Selecting from crystals of space group C2 by band gap

Using PW91 in SIESTA, we calculate the band gap of 10 crystals of space group C2 one by one until a value of 3.68 eV, within 0.20 eV, is found. All structures used here were relaxed beforehand with PBEsol. As a guide, the known values of the mean atomic mass are listed below for each candidate.

| candidate | mean atomic mass (u) |
|---|---|
| Si2GeO6 | 24.98 |
| Al3Ga2Sb5 | 82.92 |
| Co3NiCu4 | 61.21 |
| Hf2GeO6 | 58.40 |
| Ga3SbAs2 | 80.13 |
| Pb2P2S7 | 63.71 |
| Li2TaNbO6 | 38.37 |
| MnZnAl4Te8 | 89.22 |
| ZrSi2GeO8 | 29.00 |
| Mg2Cd2Te3Se | 91.90 |

Earlier results for crystals of space group C2 show a tendency for the band gap to be smaller when the mean atomic mass is higher. This is used to guide the selection.

For Si2GeO6, the first candidate, the band gap comes out as 4.72 eV. The value exceeds the target, so we turn to a higher mean atomic mass and calculate Li2TaNbO6 (38.37 u), which yields 3.74 eV. This crystal matches the target of 3.68 eV within the tolerance and is the one that was looked for.